Which of 13 crystals that contain platinum has a mean nearest-neighbour distance of 2.636 Å within 0.030 Å? Mean nearest-neighbour distance is calculated one candidate at a time with PW91 in SIESTA 5.4.2.

Already known mean atomic mass per candidate:

| candidate | structure | mean atomic mass (u) |
|---|---|---|
| NiPd2PtSi4 | Pm | 72.4 |
| Ti3Pt3Si2Ge | P-6 | 95.3 |
| CuPt | CsCl type | 129.3 |
| CdPtAs2 | R3m | 114.3 |
| MnCoPdPt5 | Pmm2 | 149.5 |
| Al3CuPt | P3m1 | 67.9 |
| MnPt3 | Cu3Au type | 160.0 |
| NiPt3Si3Ge | Pm | 100.1 |
| PdPtIr2Si2Ge2 | Pm | 110.9 |
| Co3Pd2PtO6 | C2/m | 56.7 |
| CoPtSeO | R3m | 87.2 |
| Ni3Pt | Cmmm | 92.8 |
| CuPt | Cmmm | 129.3 |

For crystals that contain platinum, earlier results link a higher mean atomic mass mostly to a larger mean nearest-neighbour distance. The choice of candidates follows this. First candidate: NiPt3Si3Ge, 2.409 Å. Below the target, so a higher mean atomic mass is tried next. CuPt (CsCl type), at 129.3 u, gives 2.617 Å. This crystal is the one looked for, and the search ends here.